## Finding the pressure that gives CaS (rock salt) its target Debye temperature

We want the pressure at which the Debye temperature of CaS (rock salt) comes to 477.3 K, give or take 1.0 K. Calculations with PBEsol in Quantum ESPRESSO should tell us. We can run the calculations at 0, 1, 2 and 4 GPa and at no other settings.

We start at 0 GPa and get 463.7 K. Too low at the very first setting, which was already at the edge of the range. So the search can only continue on one side, and 1 GPa is the next stop. It returns 470.8 K. A straight line through the last two runs reaches the target at about 1.9 GPa. The nearest available setting is 2 GPa, which gives 477.3 K. That result is within the tolerance, which wraps up the search after three runs.